A target bulk modulus among crystals that contain gallium

There are 9 candidates, all crystals that contain gallium. The goal is a bulk modulus of 74 GPa, with a tolerance of 4 GPa. Calculations use MACE-MPA-0 in MACE 0.3.16, one crystal at a time.

Known values of the formation energy, from earlier calculations, are as follows:

| candidate | structure | formation energy (eV/atom) |
|---|---|---|
| ScGaInAs3 | I4mm | -0.43 |
| Ga3CuP2S2 | P-4m2 | -0.50 |
| Sc2GaInO6 | P-6m2 | -2.69 |
| Sc2AlGa3N6 | Pm | -0.82 |
| AlGa6Sb7 | Imm2 | -0.16 |
| Al2Ga6As7P | P3m1 | -0.39 |
| HfGa4O8 | C2/m | -2.39 |
| Ga6CoIr | Pmn2_1 | -0.33 |
| Al6GaAs6P | R3m | -0.48 |

Earlier results for crystals that contain gallium show a trend. Those with a higher formation energy mostly have a lower bulk modulus. This guides the choice.

First up: AlGa6Sb7, with a calculated bulk modulus of 50 GPa. Too low. Al6GaAs6P, with a lower formation energy of -0.48 eV/atom, comes next. It yields 84 GPa. A straight line through the last two results points to a formation energy of roughly -0.39 eV/atom. Among those left, Al2Ga6As7P is nearest with -0.39 eV/atom. Its result is 72 GPa. This is the crystal sought. The search ends after three runs.